# Determination of the biaxial strain in the (001) plane that sets the mean nearest-neighbour distance of WO3 (P4/ncc)

This search looks for the biaxial strain in the (001) plane that gives WO3 (P4/ncc) a mean nearest-neighbour distance of 1.8332 Å, allowing 0.0007 Å. All runs are done in the unnamed plane-wave code with PBEsol. Only the settings -2, -1, 0, +1 and +2 % are accessible to the calculations.

The first run, at 0 %, gives 1.8257 Å. +1 % is chosen next because the value so far is too low and stretching a crystal usually moves its atoms apart. It gives 1.8289 Å. A straight line through the last two runs reaches the target at about +2.3 %. The nearest available setting is +2 %, which gives 1.8335 Å. With this result inside the tolerance of the target, the search is complete.